We determine the biaxial strain in the (001) plane at which the Fermi velocity of WMo (CsCl type) reaches 6.53 ×10⁵ m/s to within 0.01 ×10⁵ m/s, using r2SCAN calculations performed with VASP 6.6.1. In the present work, only the settings -0.75, 0, +0.75 and +1.5 % were accessible to calculation.

The search starts at 0 % and returns 6.66 ×10⁵ m/s.
The result exceeds the target. As the direction of the dependence is not yet known, a further run at −0.75 % is performed, yielding 6.70 ×10⁵ m/s.
The last step went in the wrong direction, so the next run is made on the other side, at +1.5 %. It gives 6.42 ×10⁵ m/s.
A linear estimate based on the last two runs places the target near +0.62 %. The closest available setting is +0.75 %, which yields 6.53 ×10⁵ m/s.
This falls within the tolerance, and the search is accordingly concluded.

A summary of all runs, arranged in the order in which they were made, is provided below.

| strain (%) | mean Fermi velocity (×10⁵ m/s) |
|---|---|
| 0 | 6.66 |
| −0.75 | 6.70 |
| 1.5 | 6.42 |
| 0.75 | 6.53 |